## NiRuGe2 (Pmn2_1): solving for the pressure at a given mean nearest-neighbour distance

For NiRuGe2 (Pmn2_1), which pressure brings the mean nearest-neighbour distance to 2.35 Å, within 0.01 Å? Each trial is an r2SCAN calculation in VASP. The available settings are 0, 5, 10 and 15 GPa. There are no runs at any other setting.

At 0 GPa, the result is 2.41 Å. Current value: too high. The physics says that pressure usually brings the atoms closer together, so the next setting is 10 GPa, and it yields 2.37 Å. On a straight line through the last two results, the target sits at about 15.0 GPa. At 15 GPa, the nearest setting, we get 2.35 Å. That is within the tolerance, so the search stops here.